**Finding the shear strain between [001] and [110] that gives MgSe (zinc blende) a chosen band gap**

For MgSe (zinc blende), we look for the shear strain between [001] and [110] at which the band gap equals 2.41 eV within 0.01 eV. Each run uses PBEsol in VASP 6.6.1. Our calculations admit no settings other than 0, +1.12, +2.25 and +3.38 %.

The first run, at 0 %, gives 2.52 eV. An extreme setting starts the search, and its result exceeds the target. This leaves candidates on one side only. Among them, +2.25 % comes next and gives 2.45 eV. From a linear estimate through the last two points, the target lies at about +3.5 %. At +3.38 %, the closest available setting, the calculation gives 2.41 eV. The result is close enough to the target of 2.41 eV, so no further run is needed.

For reference, the next table gathers all of these runs in the sequence in which they were performed.

| strain (%) | band gap (eV) |
|---|---|
| 0 | 2.52 |
| 2.25 | 2.45 |
| 3.38 | 2.41 |